Sequential MS-PBEl calculations in VASP 6.6.1 are used to identify, among 11 crystals that contain silicon, a crystal with a mean nearest-neighbour distance of 1.649 Å within 0.040 Å. The following table lists the known mean atomic mass of each candidate.

```
candidate,mean atomic mass (u)
AgSiBO4 (I-4),30.11
Nb2CuSi2 (Immm),61.11
TiWSiC3 (P3m1),49.30
Ti2WSi2 (P4/mbm),67.15
Si5Sn7 (Pm),80.95
W2Si3Ge (Amm2),87.43
Si2N2O (Cmc2_1),20.04
Cd2Si (antifluorite),84.30
V6SiSn (Pm-3),56.56
TiTaSi2C4 (P3m1),41.63
Mg3Cd5Si4 (P-43m),62.28
```

For crystals that contain silicon, a larger mean nearest-neighbour distance is mostly found together with a higher mean atomic mass, according to earlier results. Candidates are chosen accordingly.

The search starts with Si5Sn7: 2.552 Å. Since the result is too high, the next candidate has a lower mean atomic mass. AgSiBO4, with 30.11 u, gives 1.638 Å. This is the crystal that was sought, and the search ends.